Setting share of Zr replaced by Hf to reach a given lattice parameter c in ZrO2 (Pca2_1)

The share of Zr replaced by Hf giving ZrO2 (Pca2_1) a lattice parameter c of 5.0681 Å (within 0.0020 Å) is sought. Each run uses r2SCAN+D3(BJ)-ATM in the unnamed plane-wave code. Runs are available only at 0, 25, 50, 75 and 100 %.

Run 1, at 25 %: 5.0784 Å.

Above target, direction unknown from one point. Second run at 0 % gives 5.0875 Å.

From a linear fit to the last two runs, target near 53 %. Closest setting 50 % gives 5.0692 Å.

Result 5.0692 Å at 50 %, within tolerance. Search ends.